Searching among crystals that contain bismuth for a chosen Young's modulus

We want a crystal with a Young's modulus of 111 GPa, to within 3 GPa, from a list of 10 crystals that contain bismuth. The calculations, with SevenNet-0+D3(BJ) in SevenNet, go one candidate at a time. The starting point is the formation energy of each candidate, which earlier calculations have already supplied:

| candidate | structure | formation energy (eV/atom) |
|---|---|---|
| Bi4BrCl3O4 | Amm2 | −1.4282 |
| Bi2Te2Se | Cm | −0.2965 |
| Sr2ZnBiP | P2_1/m | −0.8320 |
| Bi2S2ICl | Pmn2_1 | −0.7363 |
| Bi4Te4SeS | P2/m | −0.3361 |
| ScBi2SbTe4Se2 | Pm | −0.5038 |
| BiSbTeSe2 | R3m | −0.2877 |
| Bi2Sb4Te7Se2 | Cm | −0.2194 |
| Na2Sr6BiSbO12 | R-3 | −2.3944 |
| TaBi3O7 | P-1 | −1.8922 |

Earlier results for crystals that contain bismuth show that those with a higher formation energy mostly have a lower Young's modulus. This trend guides the choice among the candidates.

First in line is Sr2ZnBiP, with a result of 35 GPa. The last result lies below the target, which calls for a lower formation energy. The candidate Na2Sr6BiSbO12, at −2.3944 eV/atom, yields 124 GPa. The last result lies above the target, which calls for a higher formation energy. The candidate TaBi3O7, at −1.8922 eV/atom, yields 112 GPa. The target of 111 GPa has now been reached closely enough, and this crystal ends the search after three runs.